# Candidates from crystals that contain gallium with a target minimum optical phonon frequency

Candidates: 10 crystals that contain gallium. Target: a minimum optical phonon frequency of 31.15 cm⁻¹, within 6.00 cm⁻¹. Method SevenNet-l3i5+D3(BJ), code SevenNet, one candidate per run. The table lists the mean nearest-neighbour distance of every candidate, taken from earlier calculations.

```
candidate,structure,mean nearest-neighbour distance (Å)
ScGa2InO6,R3,1.98
GaInB2N4,P-42m,1.74
Ga3In2SbAs4,R3m,2.54
AlGaCu2O4,P2/m,1.88
GaInCdO4,R3m,2.05
Al2GaB3N6,Cm,1.61
Al2GaInO6,R3,1.91
GaInSeS,P-6m2,2.49
InGaZnO4,R3m,2.00
Ga3InTe4,P3m1,2.62
```

Among crystals that contain gallium, a larger mean nearest-neighbour distance mostly goes with a lower minimum optical phonon frequency, according to earlier results. The search uses this.

The search starts with GaInB2N4, which gives 165.02 cm⁻¹. This is too high, so the next candidate has a larger mean nearest-neighbour distance: Ga3In2SbAs4, with 2.54 Å. It gives 27.37 cm⁻¹. This is the crystal sought, and the search ends.